### Setting the lattice parameter a of NiSi2 (fluorite) by varying the share of Ni replaced by Pd

Using PET-OMat-S in UPET, we search for the share of Ni replaced by Pd at which the lattice parameter a of NiSi2 (fluorite) equals 5.5241 Å, give or take 0.0200 Å. Calculations are available only at 0, 25, 75 and 100 %, so the answer has to be one of these settings.

Starting at 100 %, we find 5.8015 Å. The first run used a setting at the end of the available range, and its result was too high. Only settings on one side therefore remain, and the next to try is 25 %, which gives 5.5253 Å. That is close enough to 5.5241 Å, and the search stops after two runs.